Which of 14 crystals that contain selenium has a minimum direct gap of 1.241 eV, within 0.090 eV? We calculate the minimum direct gap one candidate at a time with PBE in VASP 6.6.1.

The table below lists the known mean atomic mass of each candidate.

| candidate | mean atomic mass (u) |
|---|---|
| LuTa2AlSe8 (Cm) | 100 |
| Li8Se3O (Pm-3m) | 26 |
| Hf2SeSF4 (P4/mmm) | 68 |
| Mg4CdSe5 (R3m) | 60 |
| NaLiTa2Se6 (R3) | 87 |
| Na2CdSe2O6 (R-3m) | 37 |
| GeSnSe2 (Cm) | 87 |
| Mg2Zn2Te3Se (Pmm2) | 80 |
| Zn2BeSeS2 (P3m1) | 47 |
| LiSbSe2 (Cm) | 72 |
| BaLi2SnSe4 (I-42m) | 73 |
| Ba2H3Se6N (P-62m) | 64 |
| ZnCd5Se6 (C2/m) | 92 |
| NaBiP2Se6 (P2_1) | 77 |

Earlier results for crystals that contain selenium show that those with a higher mean atomic mass mostly have a smaller minimum direct gap. We use this to guide the choice.

The first candidate is BaLi2SnSe4, and its minimum direct gap comes out as 1.608 eV. We need a higher mean atomic mass and take Mg2Zn2Te3Se, with 80 u. It returns 1.277 eV. With this the target 1.241 eV is reached, and this crystal is our answer. The search uses two runs.